We now ask which of 13 crystals of space group P4mm has a net spin moment per atom of 0.62 μB, within 0.07 μB, calculating the net spin moment per atom for one candidate at a time with WC in FLEUR. The geometries entering these calculations come from a prior relaxation with PBEsol. Before starting, we list the density of states near the Fermi level of each candidate, which is known from earlier calculations.

```json
[
  {"candidate": "MnFeCo3Ni3", "DOS within 0.2 eV of the Fermi level (states/eV per atom)": 1.23},
  {"candidate": "Fe3CoNiPt", "DOS within 0.2 eV of the Fermi level (states/eV per atom)": 0.97},
  {"candidate": "CoCu2Sn", "DOS within 0.2 eV of the Fermi level (states/eV per atom)": 0.60},
  {"candidate": "Zn2Fe3Co3C2", "DOS within 0.2 eV of the Fermi level (states/eV per atom)": 0.72},
  {"candidate": "Mn2Cu2AsP", "DOS within 0.2 eV of the Fermi level (states/eV per atom)": 0.34},
  {"candidate": "MnFe2Ni5Pt2", "DOS within 0.2 eV of the Fermi level (states/eV per atom)": 1.30},
  {"candidate": "AlCoCu2", "DOS within 0.2 eV of the Fermi level (states/eV per atom)": 0.50},
  {"candidate": "InCoCu2", "DOS within 0.2 eV of the Fermi level (states/eV per atom)": 0.70},
  {"candidate": "ZnFeCuMo", "DOS within 0.2 eV of the Fermi level (states/eV per atom)": 0.61},
  {"candidate": "GaCoCu2", "DOS within 0.2 eV of the Fermi level (states/eV per atom)": 0.52},
  {"candidate": "MnCdFePb", "DOS within 0.2 eV of the Fermi level (states/eV per atom)": 0.87},
  {"candidate": "Mn3CoNiPt", "DOS within 0.2 eV of the Fermi level (states/eV per atom)": 0.65},
  {"candidate": "Cd2Fe3Co3C2", "DOS within 0.2 eV of the Fermi level (states/eV per atom)": 0.82}
]
```

Earlier results for crystals of space group P4mm show that those with a higher density of states near the Fermi level mostly have a larger net spin moment per atom, and this guides our choice among the candidates. For the first candidate, MnFeCo3Ni3, the net spin moment per atom comes to 1.26 μB. Since the result is too high, Fe3CoNiPt comes next. Its density of states near the Fermi level of 0.97 states/eV per atom is lower. The calculation gives 1.80 μB. The rule of thumb fails for Fe3CoNiPt, whose result lies further from the target, and this reminds us that the density of states near the Fermi level is not the only influence. We carry on with the search. As the last result is too high, we pick GaCoCu2, whose density of states near the Fermi level of 0.52 states/eV per atom is lower, and find 0.07 μB. A linear estimate from the last two results places the target near a density of states near the Fermi level of 0.66 states/eV per atom. Among those left, Mn3CoNiPt comes closest with 0.65 states/eV per atom, and the calculation gives 2.22 μB. If we draw a straight line through the last two results, the target falls at a density of states near the Fermi level of roughly 0.55 states/eV per atom. The closest remaining candidate is CoCu2Sn, at 0.60 states/eV per atom, which yields 0.19 μB. As the last result is too low, we pick ZnFeCuMo, whose density of states near the Fermi level of 0.61 states/eV per atom is higher, and find 0.59 μB. For ZnFeCuMo we obtain 0.59 μB, which meets the target of 0.62 μB, and we stop after six runs.